9 crystals that contain yttrium. Looking for an effective electron mass of 1.05 mₑ (within 0.03 mₑ). One calculation per candidate, AM05 in SIESTA 5.4.2. Geometry came from an earlier relaxation with PBE, not with the method used here.

The table lists the band gap for each candidate. These values come from earlier calculations.

```
candidate          band gap (eV)
KYTi2O6 (P4/mmm)           1.535
YSc2InN4 (Pmm2)            0.890
YAl4Ga2InO12 (R3)          2.714
Y2Sc3AlN6 (P3m1)           1.410
LaYAl2O6 (I-42m)           3.606
YInN2 (P4/nmm)             0.632
LaYAl2O6 (R32)             4.505
Y3Al2BN6 (P3m1)            1.697
La2LuYO6 (P3m1)            3.995
```

Among crystals that contain yttrium, earlier results link a larger band gap to a larger effective electron mass in most cases. The choice follows this. First candidate: LaYAl2O6 (I-42m). Effective electron mass: 0.63 mₑ. Under target, so larger band gap next. Candidate LaYAl2O6 (R32), band gap 4.505 eV. Result: 1.28 mₑ. Linear estimate for band gap: 4.187 eV. La2LuYO6 is closest among those left, with 3.995 eV. Value 1.05 mₑ. This is the one. We stop here.